**Selection from crystals of three elements by formation energy**

Calculations with SevenNet-0 in SevenNet 0.13.0 are made one candidate at a time to find which of 12 crystals of three elements has a formation energy of -0.46 eV/atom, within 0.09 eV/atom.

For each candidate, the mean nearest-neighbour distance from previous calculations is given in the table below.

| candidate | structure | mean nearest-neighbour distance (Å) |
|---|---|---|
| TaNb3O8 | Pmmm | 2.03 |
| Sc2SnO5 | Cmcm | 2.06 |
| TaNO | C2/m | 1.96 |
| GaIn6P7 | R3m | 2.53 |
| Hg2AsI | P3m1 | 2.84 |
| KMnP | P4/nmm | 2.62 |
| SiGeO4 | I-4 | 1.65 |
| NaPbO2 | P4/mmm | 2.28 |
| Mg4CdS5 | R3m | 2.48 |
| HgZnTe2 | P3m1 | 2.73 |
| Pd4SiGe | Pmn2_1 | 2.47 |
| Hg2AsF | P3m1 | 2.48 |

In earlier results for crystals of three elements, the formation energy is mostly higher when the mean nearest-neighbour distance is larger. This relation is used to select the next candidate. The first candidate is TaNb3O8, with a calculated formation energy of -2.50 eV/atom. With the result too low, the search turns to a larger mean nearest-neighbour distance. HgZnTe2, with 2.73 Å, gives -0.33 eV/atom. The linear estimate from the last two results is a mean nearest-neighbour distance of about 2.69 Å. KMnP, with 2.62 Å, is the nearest remaining candidate. Its result is -0.47 eV/atom. This matches the target within the tolerance, so this crystal is the one sought.